## Locating the pressure that sets the density of Ba2NbSbTe6 (P-3m1)

We sought the pressure at which the density of Ba2NbSbTe6 (P-3m1) reaches 6.8 g/cm³, within 0.1 g/cm³, using PBEsol calculations in GPAW. Runs can be performed at 0, 1, 2 and 3 GPa, and at no other setting.

The starting point was 0 GPa, which gave 6.2 g/cm³. So far the result is too low. It is known that pressure raises the density. The search therefore moves to 1 GPa. There the value is 6.5 g/cm³. From the last two runs, a linear estimate puts the target at about 2.0 GPa. The run at the nearest setting, 2 GPa, yielded 6.6 g/cm³. The last change moved toward the target but fell short. A run further on, at 3 GPa, gave 6.8 g/cm³. This meets the tolerance. In total, the search required four runs.

The following table summarizes every run in the sequence in which it was carried out.

| pressure (GPa) | density (g/cm³) |
|---|---|
| 0 | 6.2 |
| 1 | 6.5 |
| 2 | 6.6 |
| 3 | 6.8 |